The task is to find which of 12 crystals that contain tin has a minimum direct gap of 0.385 eV, within 0.070 eV. We calculate the minimum direct gap one candidate at a time with rVV10 in the unnamed plane-wave code. For each candidate, the volume per atom is known from earlier calculations and appears in the following table.

<table>
<tr><th>candidate</th><th>structure</th><th>volume per atom (Å³)</th></tr>
<tr><td>SnSeS</td><td>Cm</td><td>25.3</td></tr>
<tr><td>ZnSnSe2</td><td>P-6m2</td><td>31.2</td></tr>
<tr><td>ZnGeSn2O4</td><td>P4/nmm</td><td>16.3</td></tr>
<tr><td>Pt3SnSe4S4</td><td>P2/m</td><td>21.6</td></tr>
<tr><td>Sn2S3</td><td>Pnma</td><td>24.5</td></tr>
<tr><td>Hf3SnS8</td><td>P-3m1</td><td>23.0</td></tr>
<tr><td>HfGe3Sn2O9</td><td>P4mm</td><td>13.9</td></tr>
<tr><td>GeSnSe2</td><td>Pmc2_1</td><td>26.9</td></tr>
<tr><td>GeSnI2Br2</td><td>P2/m</td><td>35.4</td></tr>
<tr><td>BaSrZrSnO6</td><td>F-43m</td><td>14.6</td></tr>
<tr><td>SnBiSbTe4</td><td>R-3m</td><td>34.8</td></tr>
<tr><td>Si4Sn4Te9S3</td><td>P1</td><td>32.0</td></tr>
</table>

Within crystals that contain tin, a larger volume per atom mostly means a smaller minimum direct gap, as earlier results show. This trend steers the selection.

We start with SnSeS, which gives 0.716 eV. Too high. The next choice is ZnSnSe2, with a larger volume per atom of 31.2 Å³, and it returns 0.355 eV. That value meets the target, which identifies this crystal and ends the search.